### Finding the biaxial strain in the (0001) plane that gives AlGaInP3 (P3m1) a target density

At what biaxial strain in the (0001) plane does the density of AlGaInP3 (P3m1) come to 3.55 g/cm³, within 0.01 g/cm³? To find out, we ran GFN1-xTB calculations in tblite at several settings. Because runs can only be done at 0, +1, +2 and +3 %, the question has to be settled at one of these settings.

At 0 %, the first calculation yields 3.65 g/cm³.

Our current value is too high. Physics points the way here: stretching a crystal usually lowers its density. Following that, we moved to +1 % and obtained 3.60 g/cm³.

A straight line through the last two runs reaches the target at about +2.0 %. The nearest available setting is +2 %, and it gives 3.55 g/cm³.

This meets the tolerance, and the search is finished.